At which pressure does the band gap of NbPbNO2 (P4/mmm) come to 0.52 eV, within 0.01 eV? I tried to answer this with HSE06 calculations in VASP 6.6.1. I used crystal structures that had already been relaxed with r2SCAN. The settings available to me were limited to 0, 3, 6 and 12 GPa.

My first run, at 0 GPa, gives 0.55 eV. At the edge of the available range, the first setting gives a value above the target. The search is thus restricted to one side. Setting 6 GPa is tried next and yields 0.50 eV. By a straight line through the last two points, the target should lie around 3.6 GPa. At 3 GPa, the nearest setting, the result is 0.52 eV. Since this is within the tolerance, there was no need for another run.